For Al2PN (P3m1), the density depends on the biaxial strain in the (0001) plane. The aim is a density of 2.80 g/cm³, within 0.01 g/cm³. We calculate it with PBE in GPAW. Only the settings -4.5, -3, -1.5 and 0 % can be computed. Values between them are not available.

At −4.5 %, the starting point, the value is 2.87 g/cm³. The current value is too high. We recall that stretching a crystal usually lowers its density. This points to −3 % as the next setting, and the calculation gives 2.80 g/cm³. This is within the tolerance. No further run is needed.